Screening of point defects in crystals that contain aluminium for a target defect formation energy

Calculations with r2SCAN in the unnamed plane-wave code are performed on one candidate at a time to find which of 13 point defects in crystals that contain aluminium has a defect formation energy of 1.777 eV, within 0.200 eV.

Earlier calculations provide the maximum shift of a host atom for each candidate, as summarized below.

| candidate | crystal structure | defect | max. shift of a host atom (Å) |
|---|---|---|---|
| Al2GaP3 | Imm2 | H interstitial, cell of 31 atoms | 0.84 |
| Al5As2P3 | I-4m2 | Al-on-P antisite (site 1 of 2), cell of 50 atoms | 0.20 |
| AlGaO3 | Cm | O vacancy (next to 1 Al and 3 Ga), cell of 29 atoms | 0.37 |
| AlAs | NiAs type | Al vacancy, cell of 71 atoms | 0.26 |
| Ti2AlCuO6 | R3 | O vacancy (site 1 of 2), cell of 39 atoms | 0.84 |
| Ti2AlN3 | C2/m | Al vacancy, cell of 35 atoms | 0.17 |
| Th3Al2 | P4/mbm | Th vacancy (6-fold site), cell of 29 atoms | 0.44 |
| Al4Ga3AsP6 | R3m | Al-on-Ga antisite (next to 1 As and 3 P), cell of 42 atoms | 0.00 |
| Al2O3 | R-3c | Al vacancy, cell of 39 atoms | 0.28 |
| Al2GaAs2P | P3m1 | As-on-Al antisite (next to 3 As and 1 P), cell of 24 atoms | 0.19 |
| AlCd2AgTe4 | Pmm2 | Te vacancy (next to 2 Al and 2 Cd), cell of 31 atoms | 0.97 |
| BaAl2B2O7 | R32 | O vacancy (2-fold site), cell of 47 atoms | 0.32 |
| TaNbAl6 | Cmmm | Ta-on-Al antisite (site 2 of 3), cell of 32 atoms | 0.05 |

For point defects in crystals that contain aluminium, it is known from earlier results that the defect formation energy is mostly higher where the maximum shift of a host atom is larger. This relation served as a guide in the search. The first crystal examined is the Th vacancy in Th3Al2, and its defect formation energy is 2.794 eV. To lower the result, a crystal with a smaller maximum shift of a host atom is selected: the O vacancy in AlGaO3 (0.37 Å). Its calculation yields 5.373 eV. For the O vacancy in AlGaO3, the result departs from the target rather than approaching it, which shows that the maximum shift of a host atom does not fully determine the outcome. The search proceeds. To lower the result, a crystal with a smaller maximum shift of a host atom is selected: the Ta-on-Al antisite in TaNbAl6 (0.05 Å). Its calculation yields 1.760 eV. The target of 1.777 eV is reached within the tolerance, and the search was completed after three runs with this crystal.